# Controlling the band gap of Cs5Br2Cl3 (Cmmm) with the strain along [010] under uniaxial stress

Runs with vdW-DF-cx in SIESTA 5.4.2 were used to locate the strain along [010] under uniaxial stress at which the band gap of Cs5Br2Cl3 (Cmmm) equals 5.120 eV to within 0.008 eV. We can run the calculations at -1, 0, +1 and +2 % and at no other setting.

I started at +1 %, which gives 5.062 eV. The result lies below the target, so a second point is needed to find the direction. At 0 % the value is 5.104 eV. The last step helped but did not go far enough. At -1 %, further in the same direction, the result is 5.142 eV. No available setting hits 5.120 eV within the tolerance. The target falls between -1 % and 0 %, and of these 0 % comes closest with 5.104 eV. Linear interpolation between them puts the target at roughly -0.4 %.